Dependence of the mean nearest-neighbour distance of Li2GaPd (F-43m) on the thickness of a film with (110) faces

At what thickness of a film with (110) faces does the mean nearest-neighbour distance of Li2GaPd (F-43m) come to 2.513 Å, within 0.002 Å? To find out, calculations were run with PBEsol in Quantum ESPRESSO. Calculations are available only at the settings 6.4, 8.5, 10.6 and 12.8 Å.

The initial run is made at 10.6 Å and gives 2.532 Å.
A second point is needed, as the value is too high but one run cannot show which way to go. At 8.5 Å, the result is 2.531 Å.
A further step in the same direction is needed, as the target was not yet reached. At 6.4 Å, the result is 2.513 Å.
This is close enough to the target of 2.513 Å, and the search stops.